A target minimum direct gap among crystals that contain silicon

This search asks which of 8 crystals that contain silicon reaches a minimum direct gap of 4.804 eV, within 0.100 eV. We use PBEsol+U in VASP 6.6.1 and calculate one candidate at a time. The structures themselves come from an earlier relaxation with PBE, not from the method used for the properties.

The table below gives the known mean atomic mass of each candidate.

| candidate | structure | mean atomic mass (u) |
|---|---|---|
| ZnSiN2 | P3m1 | 30.37 |
| TiSiO4 | Cmmm | 23.32 |
| TiSi3O8 | C2/m | 21.68 |
| HfSiO4 | C2 | 45.10 |
| SiGeO4 | C2 | 27.45 |
| ZrHfSi2O8 | I-4 | 37.82 |
| TiSiO4 | C2 | 23.32 |
| ZrSiO4 | C2 | 30.55 |

A useful guide here comes from earlier results for crystals that contain silicon. In these, a higher mean atomic mass is mostly found together with a larger minimum direct gap, and we chose candidates accordingly.

First we calculate SiGeO4, which gives 4.295 eV. That lies below the target, so we move to ZnSiN2, which has a higher mean atomic mass of 30.37 u. The calculation gives 0.951 eV. Against the rule of thumb, ZnSiN2 takes us further from the target. The mean atomic mass is clearly not the whole story, but the search goes on. Since we are below the target, we look for a higher mean atomic mass. For HfSiO4 it is 45.10 u, and the result is 4.831 eV. This crystal fulfils the target of 4.804 eV. It is the one we were looking for, found after three runs.